**Finding the pressure that gives BaZrO3 (cubic perovskite) a target volume per atom**

You vary the pressure for BaZrO3 (cubic perovskite) until its volume per atom comes to 15.156 Å³ within 0.020 Å³. The calculations run in Quantum ESPRESSO with PBE. For this task, you pick your runs from 0, 1.5, 3 and 4.5 GPa and from nothing else.

The search begins at 3 GPa, which gives 14.862 Å³. So far the result is too low. We know that pressure lowers the volume per atom. This tells us which side to search, and the next run uses 1.5 GPa, which gives 15.002 Å³.

A straight line through the last two runs reaches the target at about -0.1 GPa. The nearest available setting is 0 GPa, which gives 15.150 Å³. That meets the target within the tolerance. The search ends here, after three runs.

For reference, the table below repeats each run from this section in the order in which it was performed.

\begin{tabular}{lr}
\hline
pressure (GPa) & volume per atom (Å³) \\
\hline
3 & 14.862 \\
1.5 & 15.002 \\
0 & 15.150 \\
\hline
\end{tabular}